## Adjusting biaxial strain in the (001) plane to reach a target volume per atom for NbWMo2 (Pm)

Using UPET 0.3.1 with PET-OMAD-S, we determined which biaxial strain in the (001) plane brings the volume per atom of NbWMo2 (Pm) to 16.206 Å³, allowing a deviation of 0.030 Å³. Runs are available at -2, -1, 0, +1 and +2 % and at no other settings.

The first run, at 0 %, gives 15.902 Å³. The value obtained so far is too low. Since stretching a crystal usually gives it more volume, the next run was made at +1 %, which gives 16.052 Å³. A straight line through the last two runs reaches the target at about +2.0 %. The nearest available setting is +2 %, which gives 16.212 Å³. This meets the target within the tolerance, and the search is therefore complete.